### Adjusting share of Al replaced by Ru to set the lattice parameter c of Al (I4/mmm)

The question was at which share of Al replaced by Ru the lattice parameter c of Al (I4/mmm) reached 4.039 Å, within 0.004 Å. It was answered with HISS calculations in the unnamed plane-wave code. Runs were available for 0, 1.56, 3.12 and 6.25 %, and only for these.

The run at 1.56 % came first and yielded 4.005 Å.

A second run was made at 3.12 %, because the value was too low and one run did not show the direction. This run gave 3.969 Å.

A straight line through the last two runs reached the target at about 0.1 %. The nearest available setting was 0 %, which gave 4.039 Å.

Since this met the target within the tolerance, the search was complete after three runs.

The runs described above are listed below in the order in which they were carried out.

| share replaced (%) | c (Å) |
|---|---|
| 1.56 | 4.005 |
| 3.12 | 3.969 |
| 0 | 4.039 |